At which pressure does the mean nearest-neighbour distance of HfCo2Si2 (I4/mmm) reach 2.353 Å, within 0.003 Å? We answered this with calculations using PBE in VASP. Calculations are available only at 0, 4, 8, 12 and 16 GPa, so the answer is limited to these settings.

We started at 0 GPa, which gives 2.366 Å. Given that pressure usually brings the atoms closer together, a value that is too high points toward 8 GPa, and the run there gave 2.338 Å.

From a straight line through the two latest points, the target should lie at about 3.7 GPa. The closest setting, 4 GPa, gives 2.351 Å. That is close enough to the target, 2.353 Å, and the search stops here after three runs.

The table below lists all runs described above, in the order in which they were made.

| pressure (GPa) | mean nearest-neighbour distance (Å) |
|---|---|
| 0 | 2.366 |
| 8 | 2.338 |
| 4 | 2.351 |